Which of 11 crystals of space group C2/c has a mean nearest-neighbour distance of 2.9762 Å, within 0.0200 Å? We calculate the mean nearest-neighbour distance with PBEsol in the unnamed plane-wave code, one candidate after another. The mean atomic mass of each candidate is already known and appears in the following table.

```
candidate  mean atomic mass (u)
SiSn                      73.40
Sn3TeSe2                 106.95
ScAsS2                    46.00
LaNbSe4                   91.28
NaMgBO3                   17.68
ScBiS2                    79.51
ScSbS2                    57.71
Ni4B3                     38.17
ScPS2                     35.01
Sr3Si2P4                  49.21
MgZnO2                    30.42
```

Among crystals of space group C2/c, a higher mean atomic mass mostly goes with a larger mean nearest-neighbour distance, according to earlier results. The search uses this to pick the next candidate.

The first candidate is LaNbSe4, and its mean nearest-neighbour distance comes out as 2.5919 Å. We continue with Sn3TeSe2, whose mean atomic mass is higher at 106.95 u, because the last result is too low. This yields 2.9781 Å. This crystal is the one the search looks for, so it ends here.